Using G0W0@LDA in ABINIT, we determine the pressure at which BN (P6_3/mmc) attains a band gap of 4.4 eV, to within 0.1 eV. The structures come from a prior relaxation with rev-vdW-DF2. We compute this quantity only at 0, 1, 2 and 4 GPa.

The search begins at 2 GPa, which yields 4.7 eV. This lies above the target, and one point cannot show how the value changes, so a second run follows at 1 GPa. It gives 4.8 eV.

The straight line through the two most recent points crosses the target at roughly 5.0 GPa. Running at 4 GPa, as close as the settings allow, gives 4.4 eV. With this value inside the tolerance around the target of 4.4 eV, the search concludes.

The runs appear below in the sequence in which we performed them.

<table>
<tr><th>pressure (GPa)</th><th>band gap (eV)</th></tr>
<tr><td>2</td><td>4.7</td></tr>
<tr><td>1</td><td>4.8</td></tr>
<tr><td>4</td><td>4.4</td></tr>
</table>